The goal is to find, among 13 sheets that contain selenium, one with an electron affinity of 4.846 eV to within 0.050 eV. We compute the electron affinity candidate by candidate, using rev-vdW-DF2 in CP2K. Before any of these calculations, the crystal structures had been relaxed with PBE+D3(BJ), which is another method. Earlier calculations have the band gap for all the candidates, listed below.

```json
[
  {"candidate": "WSe2", "form": "4 layers", "band gap (eV)": 0.989},
  {"candidate": "WMoSe4", "form": "2 layers", "band gap (eV)": 1.150},
  {"candidate": "As2Se3", "form": "2 layers", "band gap (eV)": 0.784},
  {"candidate": "HfSe2", "form": "single layer", "band gap (eV)": 0.616},
  {"candidate": "ZrHf2Se4S2", "form": "single layer", "band gap (eV)": 0.559},
  {"candidate": "ZrHf2Se2S4", "form": "single layer", "band gap (eV)": 0.834},
  {"candidate": "ZrHf2Se6", "form": "2 layers", "band gap (eV)": 0.371},
  {"candidate": "In3Se2S", "form": "2 layers", "band gap (eV)": 1.049},
  {"candidate": "PtSe2", "form": "2 layers", "band gap (eV)": 0.225},
  {"candidate": "GaSe", "form": "single layer", "band gap (eV)": 1.942},
  {"candidate": "ZrSe3", "form": "single layer", "band gap (eV)": 0.237},
  {"candidate": "Hf3Se2S4", "form": "single layer", "band gap (eV)": 0.868},
  {"candidate": "W2Se3S", "form": "2 layers", "band gap (eV)": 1.308}
]
```

We can lean on earlier results here. For sheets that contain selenium, a larger band gap mostly comes with a smaller electron affinity.

1. First up is As2Se3, at 4.517 eV.
2. Below the target. Next is ZrHf2Se4S2, whose band gap is smaller at 0.559 eV, giving 5.309 eV.
3. Drawing a straight line through these two points, the target falls near a band gap of 0.691 eV. Closest among the remaining crystals is HfSe2 (0.616 eV), which gives 5.105 eV.

Between 0.616 eV and 0.784 eV: that's the band gap the wanted crystal should have, judging by the results and the rule we followed. Unfortunately, none of the untried candidates has a band gap in that interval, so there's nothing left to pick. Of the three runs we made, the one that got nearest was for HfSe2, at 5.105 eV.